At which thickness of a film with (001) faces does the mean nearest-neighbour distance of Co2NiSi6 (Immm) reach 2.2680 Å, within 0.0007 Å? Calculations with LDA in VASP 6.6.1 answer this. Calculations can be run only at the settings 5.6, 11.2, 16.8 and 22.5 Å, so the answer has to be taken from among these values.

The search starts at 11.2 Å, with a result of 2.2799 Å.

The value is above the target, and a single run does not show which way to go. A second run at 22.5 Å gives 2.2811 Å.

That step was in the wrong direction. The next run is at 5.6 Å, on the opposite side, and yields 2.2677 Å.

This is within the tolerance of the target, so the search ends after three runs.